Objective: identify which of 8 crystals of space group Pmm2 has an effective hole mass of 0.675 mₑ, within 0.060 mₑ. The effective hole mass is calculated with LDA in SIESTA, one candidate at a time. Structures: relaxed in advance with PBE+D3(BJ), not with the method used for these values. Known band gaps of the candidates, from earlier calculations, are as follows.

```
candidate  band gap (eV)
HfTi2GeO8            2.1
TaReMo2S8            0.5
Ti2BrN2Cl            0.5
ZrHfGe2O8            0.9
WMo3Se8              0.7
ZrHfSi2O8            2.7
ZrGe2SnO8            0.7
WMo3S8               0.7
```

The choice of candidate follows a trend seen in earlier results for crystals of space group Pmm2. There, a larger band gap mostly comes with a larger effective hole mass.

First run: ZrGe2SnO8, giving 1.731 mₑ. The last value is too high. Moving to a smaller band gap, the next candidate is TaReMo2S8, with 0.5 eV. It gives 0.711 mₑ. This crystal meets the target of 0.675 mₑ within tolerance. The search ends after two runs.